This entry looks for the pressure at which CsLiBrCl (R3m) has a mean nearest-neighbour distance of 2.9394 Å, within 0.0040 Å. The runs use PBE in VASP. The choice of setting is limited to 0, 0.5, 1 and 1.5 GPa.

At 0 GPa, the first result is 2.9983 Å. The last result was too high. The choice of the next setting follows from the fact that pressure usually brings the atoms closer together. That setting is 1 GPa. It yields 2.9415 Å. The search ends here, after two runs. The result is within the tolerance.